For Ga3InO6 (Cm), the mean nearest-neighbour distance should be 1.916 Å, within 0.001 Å. Which strain along [001] under uniaxial stress gives this? PET-OMat-S calculations in UPET 0.3.1 are used to find out. Runs are possible only at 0, +0.8, +1.6 and +2.4 %.

First run: +2.4 %. Result: 1.918 Å. So far the value is too high. Since stretching a crystal usually moves its atoms apart, we move to +0.8 %. The result is 1.913 Å. A linear estimate from the last two runs gives about +1.76 %. The closest setting we can use is +1.6 %. The result is 1.916 Å. This is within the tolerance of the target value. We stop here after three runs.